Selecting from crystals that contain gallium by effective electron mass

To find an effective electron mass of 0.276 mₑ, within 0.020 mₑ, among 10 crystals that contain gallium, we calculate the effective electron mass of single candidates in turn, with PBEsol in GPAW. The band gap of each candidate is known from earlier calculations and is listed below.

| candidate | structure | band gap (eV) |
|---|---|---|
| Ga2Cu2TeS3 | C2 | 0.5 |
| GaInCdTe4 | I-4 | 0.9 |
| Al2Ga2GeO8 | C2/m | 2.9 |
| GaSnF5 | Immm | 2.8 |
| Li2AlGaSe4 | Pc | 2.3 |
| CaGa2Se4 | I-4 | 2.1 |
| Al3GaF12 | Im-3m | 6.1 |
| Ga3AlAs4 | Pmm2 | 0.7 |
| Al3Ga4InAs8 | R3m | 0.5 |
| Ga3InCd2S8 | C2 | 1.0 |

For crystals that contain gallium, earlier results suggest that band gap and effective electron mass mostly rise together. A candidate with a larger band gap is therefore likely to have a larger effective electron mass, and we choose accordingly.

1. Starting with GaInCdTe4, we obtain 0.090 mₑ.
2. The result is below the target. We therefore try Li2AlGaSe4, with a larger band gap of 2.3 eV, and obtain 0.268 mₑ.

That is close enough to the target of 0.276 mₑ, so this crystal is our answer.